Candidates for a given formation energy among crystals that contain zinc

Among 12 crystals that contain zinc, a crystal with a formation energy of -1.3196 eV/atom, within 0.0700 eV/atom, is sought. Candidates are calculated one after the other with PBE in the unnamed code. For each candidate, the volume per atom has been determined in earlier calculations. These values are collected in the table below.

```json
[
  {"candidate": "LaZnNi2Si", "structure": "I4mm", "volume per atom (Å³)": 17.1},
  {"candidate": "MgZn2Te3", "structure": "P3m1", "volume per atom (Å³)": 31.1},
  {"candidate": "Zn3CdO4", "structure": "P3m1", "volume per atom (Å³)": 13.4},
  {"candidate": "MgZn2Sn3O6", "structure": "P3m1", "volume per atom (Å³)": 16.8},
  {"candidate": "ZnPb2F6", "structure": "I4/mmm", "volume per atom (Å³)": 14.6},
  {"candidate": "ZnPt3S4O2", "structure": "Amm2", "volume per atom (Å³)": 16.1},
  {"candidate": "Mg4Zn3O7", "structure": "C2/m", "volume per atom (Å³)": 9.9},
  {"candidate": "ZnCd3Te2Se2", "structure": "Fmm2", "volume per atom (Å³)": 31.1},
  {"candidate": "TiZn2SnO6", "structure": "C2/m", "volume per atom (Å³)": 12.6},
  {"candidate": "CaZn4CdO6", "structure": "Cm", "volume per atom (Å³)": 13.9},
  {"candidate": "Mg3ZnO4", "structure": "Pm-3m", "volume per atom (Å³)": 9.8},
  {"candidate": "ZnCd4Te5", "structure": "Imm2", "volume per atom (Å³)": 34.8}
]
```

Among crystals that contain zinc, a larger volume per atom has mostly been found together with a higher formation energy in earlier results. The choice of the next candidate is guided by this.

A first calculation was made for ZnCd4Te5, giving -0.4570 eV/atom. Since the result was too high, MgZn2Te3 was chosen next for its smaller volume per atom of 31.1 Å³. A value of -0.5890 eV/atom was obtained. A linear estimate from the last two results places the target near a volume per atom of 10.6 Å³. The closest remaining candidate is Mg4Zn3O7, at 9.9 Å³, for which -2.0840 eV/atom was obtained. The value is too low. The search moves to a larger volume per atom. For LaZnNi2Si, with 17.1 Å³, the result is -0.5325 eV/atom. Drawing a straight line through the last two results gives a volume per atom of about 13.4 Å³ for the target. Among those left, Zn3CdO4 (13.4 Å³) is nearest, and it yielded -1.2831 eV/atom. This crystal is therefore taken to be the one sought, and the search is concluded after five runs.